This search concerns CoNiO2 (Pmmm): which biaxial strain in the (010) plane gives a volume per atom of 9.133 Å³, within 0.010 Å³? Each run is a PBE calculation in VASP. Only the settings -3, -2, -1 and 0 % are available, so the search is limited to these values.

The first run, at 0 %, gives 9.334 Å³.

Our value is too high, and stretching a crystal usually gives it more volume. The search therefore moves to -2 %, where we get 9.181 Å³.

The linear estimate from the last two runs puts the target near -2.6 %. We run at -3 %, the closest setting available, and get 9.139 Å³.

That is within the tolerance, and the search ends after three runs.